**Finding a crystal with a specified band gap among crystals that contain caesium**

Among 11 crystals that contain caesium, we seek one with a band gap of 1.17 eV within 0.06 eV. The calculations use WC as implemented in PySCF, one candidate at a time. All structures had been relaxed with PBE before these calculations. For guidance, the known mean atomic mass of each candidate appears below.

| candidate | structure | mean atomic mass (u) |
|---|---|---|
| CsSnBr3 | cubic perovskite | 98.27 |
| CsPbCl3 | cubic perovskite | 89.29 |
| CsKSnCl6 | F-43m | 55.94 |
| CsGeBr3 | R3m | 89.05 |
| Cs2SnCl6 | Fm-3m | 66.36 |
| Cs4TaBiCl12 | R-3m | 74.83 |
| CsNaTe | P4/nmm | 94.50 |
| Cs2HfCl6 | Fm-3m | 73.00 |
| CsPbBr3 | I4/mcm | 115.96 |
| CsNaS | P4/nmm | 62.65 |
| Cs2GePbBr6 | I4/m | 102.51 |

In earlier results for crystals that contain caesium, a higher mean atomic mass usually accompanies a smaller band gap. Candidates are chosen with this in mind. The search begins with CsPbCl3. Its band gap is 1.97 eV. The value lies above the target, so we move to a higher mean atomic mass. Cs2GePbBr6 has 102.51 u and gives 1.17 eV. The target, 1.17 eV, is thus met by this crystal. In total the search took two runs.